The search concerns 9 crystals that contain ruthenium. The aim is to find one with a density of states near the Fermi level of 0.17 states/eV per atom ± 0.03 states/eV per atom, calculating the candidates one at a time with r2SCAN in GPAW 26.7.0.

Listed below is the mean atomic mass, already available, for each candidate.

| candidate | mean atomic mass (u) |
|---|---|
| PtRu7 (Fmm2) | 113 |
| HgRuP2 (R3m) | 91 |
| Al4CoPtRu2 (Cmmm) | 71 |
| SrTiRu2O6 (P4/mmm) | 43 |
| Al6Cu2Ru (I4/mmm) | 43 |
| TiCo3Ru3Mo (P4mm) | 78 |
| Nb3Ru4Mo (Pmmm) | 97 |
| Ru2B3 (P6_3/mmc) | 47 |
| HfNbRu4Si4 (P4/mmm) | 79 |

In earlier results for crystals that contain ruthenium, the mean atomic mass and the density of states near the Fermi level mostly rise together: a higher mean atomic mass comes with a higher density of states near the Fermi level. The search uses this.

HfNbRu4Si4 is calculated first and gives a density of states near the Fermi level of 0.56 states/eV per atom. The value lies above the target. Next comes Ru2B3, which has a lower mean atomic mass, namely 47 u, and gives 0.19 states/eV per atom. The result matches the target of 0.17 states/eV per atom within the tolerance. This crystal is the one looked for.